Among 14 crystals of space group C2/m, one with a longitudinal speed of sound of 4.2 km/s, within 0.2 km/s, is sought. The longitudinal speed of sound is obtained with PET-OMat-S in UPET, one candidate per run. For each candidate, the volume per atom from earlier calculations is given below.

```
candidate,volume per atom (Å³)
Nb4VN5,10.7
Sc5In2N7,11.9
TiMo2SnS8,21.1
Sc2AlIn2N5,11.6
CrCoB8,7.4
Sc5AlN6,11.1
NaLiGa8,20.1
Zr2Hf3C5,12.7
Zr4Hf3N7,11.9
CoNi4,10.8
Si5Sn,22.6
TaCu5,13.0
TaNb4P5,16.6
Ta3W2C5,10.9
```

The candidates are crystals of space group C2/m. For such crystals of space group C2/m, earlier results link a larger volume per atom with a lower longitudinal speed of sound in most cases. The choice relies on this link. The search starts with Ta3W2C5, which gives 6.2 km/s. To bring the value down, TaCu5 is calculated next, with a larger volume per atom of 13.0 Å³. It yields 4.4 km/s. With this result the target of 4.2 km/s is met, and the search stops after two runs.